For TiRu (CsCl type), the aim is a Fermi velocity of 7.095 ×10⁵ m/s, within 0.020 ×10⁵ m/s, and the biaxial strain in the (110) plane needed for it is sought through calculations with PBE in CP2K 2026.2. Runs could be performed at 0, +1, +2 and +3 % and at no other settings.

The first run, at +1 %, gives 6.974 ×10⁵ m/s. Too low as it stands, the result leaves the direction open, so the next run is placed at +3 %. It gives 6.637 ×10⁵ m/s. Drawing a straight line through the last two results puts the target near +0.3 %, so the next run is at 0 %, the closest setting available. It gives 7.087 ×10⁵ m/s. That result is within the tolerance, and no further runs were needed.

In the table that follows, the runs discussed above are given in chronological order.

```
strain (%)  mean Fermi velocity (×10⁵ m/s)
1                                    6.974
3                                    6.637
0                                    7.087
```